The task was to find the share of N replaced by C that brought the bulk modulus of HfN (rock salt) to 289.22 GPa, within 2.00 GPa. Calculations were done with LDA in VASP. Only the settings 0, 25, 50, 75 and 100 % were accessible to the calculations.

We started at 25 %, which gave 299.89 GPa. The result exceeded the target. To find the direction, a second run followed at 75 %, which gave 279.24 GPa.

From a straight line through the last two points, the target lay at about 51 %. The run at 50 %, the nearest setting, gave 289.29 GPa. That result lay close enough to the target of 289.22 GPa, so no further runs were made.